For LiCl (rock salt), we vary the pressure until the volume per atom matches 15.4 Å³ to within 0.1 Å³, calculated with r2SCAN+D3(BJ) in GPAW. Only the settings 0, 2.5, 5 and 7.5 GPa are admissible for the calculations.

Starting from 0 GPa, the calculation gives 16.3 Å³.
The value obtained so far is too high. It is known that pressure lowers the volume per atom, so the search moves to 2.5 GPa and obtains 15.4 Å³.
The search is complete after two runs, since this value matches the target within the tolerance.